A series of PBEsol calculations with VASP 6.6.1 was used to identify the share of Sn replaced by Ge at which the mean nearest-neighbour distance of SnTe (rock salt) comes to 3.057 Å, within 0.010 Å. Calculations are available only at the following settings: 0, 25, 50, 75 and 100 %.

An initial calculation at 100 % yields 2.950 Å. A value below the target at the limiting setting restricted the search to the settings on the opposite side. Accordingly, 50 % was chosen for the second run, and it gave 3.054 Å. With the target of 3.057 Å reproduced within the tolerance, the search is complete.